Which of 14 crystals of three elements had a minimum direct gap of 4.9 eV, to within 0.2 eV, was determined by calculating one candidate at a time with HSE06 in VASP 6.6.1.

Before the search, the formation energy of each candidate was known from earlier calculations. The values were these.

| candidate | formation energy (eV/atom) |
|---|---|
| RbCdF3 (cubic perovskite) | −2.5610 |
| MgZnSe2 (Pmc2_1) | −1.1337 |
| B2SbP (P-4m2) | 0.0550 |
| MgCN2 (P6_3/mmc) | −0.6783 |
| Li3PO4 (I-42m) | −2.5405 |
| Hg3PbTe4 (P-43m) | −0.2290 |
| BaTiO3 (cubic perovskite) | −3.2714 |
| NbCu3Te4 (I-42m) | −0.2076 |
| SrHfN2 (R-3m) | −1.4955 |
| Ca2HfSe4 (I4/mmm) | −1.6265 |
| Mg5ZnO6 (P-6m2) | −2.5819 |
| CsBaI3 (Cmcm) | −1.9657 |
| KZnP (P6_3/mmc) | −0.5133 |
| MgZn2P2 (P-3m1) | −0.4549 |

Among crystals of three elements, a higher formation energy had mostly gone with a smaller minimum direct gap in earlier results, and the candidates were chosen accordingly.

The search started with SrHfN2, for which the result was 1.8 eV.

The result fell short of the target, and RbCdF3, whose formation energy was −2.5610 eV/atom, was chosen for its lower formation energy. It gave 6.8 eV.

From the last two results, a straight line gave a formation energy of roughly −2.1561 eV/atom for the target. CsBaI3, with −1.9657 eV/atom, was nearest among those left and gave 4.9 eV.

This crystal met the tolerance, and the search stopped after three runs.